### A search by mean nearest-neighbour distance among crystals that contain vanadium

This search goes through 16 crystals that contain vanadium to find a mean nearest-neighbour distance of 2.58 Å, within 0.04 Å. We calculate the mean nearest-neighbour distance with LDA in CP2K for one crystal at a time.

We start from the mean atomic mass of each candidate, which the table gives:

\begin{tabular}{lr}
\hline
candidate & mean atomic mass (u) \\
\hline
VCuSeS (Pmm2) & 56.4 \\
TiVCN (P4/mmm) & 31.2 \\
VInSi2O8 (I-4m2) & 29.2 \\
TiVMo2Te8 (Pm) & 109.3 \\
VF2 (rutile) & 29.6 \\
VO (rock salt) & 33.5 \\
YVO4 (I4\_1/amd) & 34.0 \\
VNi3 (I4/mmm) & 56.8 \\
Ti2VSi3 (Amm2) & 38.5 \\
VBiTe4 (P-6m2) & 128.4 \\
V3Si (Pm-3n) & 45.2 \\
VAs (NiAs type) & 62.9 \\
VFe2Si (Heusler) & 47.7 \\
V2GeC (P6\_3/mmc) & 46.6 \\
VS2 (R-3m) & 38.4 \\
VMo3Te6S2 (Pmm2) & 97.4 \\
\hline
\end{tabular}

Earlier results for crystals that contain vanadium show that those with a higher mean atomic mass mostly have a larger mean nearest-neighbour distance, and this guides the choice of the next candidate.

The search starts with VInSi2O8, whose mean nearest-neighbour distance comes out as 1.69 Å. Since the value is too low, we choose TiVMo2Te8, with a higher mean atomic mass of 109.3 u. The calculation gives 2.70 Å. A linear estimate gives a mean atomic mass of about 99.8 u. VMo3Te6S2 comes nearest among the remaining candidates, with 97.4 u, and its result is 2.57 Å. The crystal thus fulfils the condition, and the search ends after three runs.